## Which of the crystals of space group C2/m had the wanted density of states near the Fermi level

We looked among 9 crystals of space group C2/m for one whose density of states near the Fermi level came to 1.0 states/eV per atom, within 0.1 states/eV per atom, calculating one candidate after another with PBE in GPAW 26.7.0. All crystal structures had been relaxed beforehand using LDA.

The known mean atomic mass of the candidates is shown in the following table.

| candidate | mean atomic mass (u) |
|---|---|
| Nb2W3Mo2 | 133 |
| RbKRe4As4 | 117 |
| TiNbAl6 | 38 |
| Hf2Ta3 | 180 |
| InNiPt2 | 141 |
| Cr2FeSe4 | 68 |
| CdNiPt2 | 140 |
| Be3Cu | 23 |
| KYAl8 | 34 |

Among crystals of space group C2/m, a higher mean atomic mass had mostly gone together with a higher density of states near the Fermi level in earlier results. The search made use of this.

1. First came Nb2W3Mo2, and its density of states near the Fermi level turned out to be 0.5 states/eV per atom.
2. With the result too low, the next pick was Hf2Ta3, whose mean atomic mass was higher at 180 u. It gave 1.3 states/eV per atom.
3. That was too high, so the next candidate had a lower mean atomic mass: CdNiPt2, with 140 u. It gave 1.0 states/eV per atom.

This crystal met the target, and the search ended there.